The question is which of 8 sheets that contain iodine has a density of states near the Fermi level of 0.567 states/eV per atom within 0.010 states/eV per atom. To answer it, we calculate the density of states near the Fermi level with LDA in SIESTA 5.4.2, taking the candidates one by one.

The following table summarises the mean nearest-neighbour distance for all candidates, as obtained in earlier calculations.

```
candidate                 form  mean nearest-neighbour distance (Å)
TaInPI            single layer                                 2.59
WIN               single layer                                 2.30
NbWI2N2               2 layers                                 2.30
YCI               single layer                                 2.23
ScPd5I2               2 layers                                 2.71
Y2C2IBr           single layer                                 2.20
FeI2              single layer                                 2.76
CrPI       parallel, P over Cr                                 2.46
```

For sheets that contain iodine, earlier results suggest that the mean nearest-neighbour distance and the density of states near the Fermi level tend to rise together: a larger mean nearest-neighbour distance mostly comes with a higher density of states near the Fermi level. This helps us choose among the candidates.

The first candidate is FeI2, and the calculation gives a density of states near the Fermi level of 1.157 states/eV per atom. As the last result is too high, we pick WIN, whose mean nearest-neighbour distance of 2.30 Å is smaller, and find 0.574 states/eV per atom. This crystal thus meets the target of 0.567 states/eV per atom within the tolerance, and the search is complete after two runs.